For TiSnSe4 (P2/m), the biaxial strain in the (100) plane required to bring the mean nearest-neighbour distance to 2.588 Å, within 0.001 Å, was established by a series of r2SCAN+D3(BJ) calculations with VASP. Only the settings -3, -2, -1 and 0 % could be sampled in the calculations.

The first calculation, performed at 0 %, yielded 2.600 Å. The value obtained so far was too high. Since stretching a crystal usually moves its atoms apart, the search moved to -2 %, which gave 2.588 Å. Agreement within the tolerance was thereby reached after two runs, and the search was ended.